My goal was to find, among 14 crystals of space group P31m, one whose elastic constant C33 comes to 372 GPa within 10 GPa. I ran PET-OMat-S+D3(BJ) calculations in UPET for one candidate at a time. The table below lists the mean nearest-neighbour distance of each candidate, which I took from earlier calculations.

| candidate | mean nearest-neighbour distance (Å) |
|---|---|
| MgZn3Pb2Se6 | 2.5526 |
| In5BN6 | 1.9140 |
| GaIn2B3P3N3 | 1.8018 |
| AlGa3In2N6 | 1.9555 |
| MgZn3Be2Se6 | 2.3286 |
| Sn3Se5S | 2.6730 |
| Cd6Te5Se | 2.7527 |
| MgZn3Hg2Se6 | 2.4994 |
| Hg6TeS5 | 2.5847 |
| Sc2Al3InN6 | 1.9442 |
| ScIn5N6 | 2.1390 |
| Cd6TeS5 | 2.5602 |
| Zn6TeS5 | 2.3534 |
| In6As5N | 2.4458 |

I chose with one rule in mind: for crystals of space group P31m, earlier results show the mean nearest-neighbour distance and the elastic constant C33 mostly move in opposite directions, so a larger mean nearest-neighbour distance points to a lower elastic constant C33.

I started with AlGa3In2N6, whose elastic constant C33 came out at 309 GPa. Too low. Next I took GaIn2B3P3N3, whose mean nearest-neighbour distance is smaller (1.8018 Å), and got 375 GPa. So the answer is GaIn2B3P3N3, with 375 GPa. I needed two runs to get there.